This search looks for the biaxial strain in the (0001) plane that brings the volume per atom of Bi2TeI (R-3m) to 37.752 Å³, within 0.070 Å³, using PBE+D3 in CP2K 2026.2. Possible settings: -3.6, -2.4, -1.2 and 0 % only.

A first calculation at 0 % yields 38.456 Å³. Current result too high, and stretching a crystal usually gives it more volume, so the search moves to -1.2 %. Result: 38.245 Å³. By a straight line through the last two points, the target lies at about -4.0 %. The run at -3.6 %, the closest setting available, gives 37.612 Å³. Target bracketed by -3.6 % and -1.2 %. Next run at -2.4 %, between them: 37.946 Å³. No available setting gives 37.752 Å³ within the tolerance. Between the neighbours -3.6 % and -2.4 % it would be reached at about -3.1 %, judging by a straight line through their results. Closest run: -3.6 %, 37.612 Å³.